The question is at which uniaxial strain along y the volume per atom of TiB2 (P6/mmm) reaches 8.14 Å³, within 0.01 Å³. We answer it with PBEsol calculations in the unnamed code. Keep in mind that calculations are possible at -2.79, -1.04, 0 and +0.44 % and at no other settings.

The starting point is 0 %, with a result of 8.37 Å³. Known from physics: stretching a crystal usually gives it more volume. With the current value too high, the search moves to -2.79 % and obtains 8.14 Å³. With this, the target of 8.14 Å³ is met within the tolerance, and the search stops.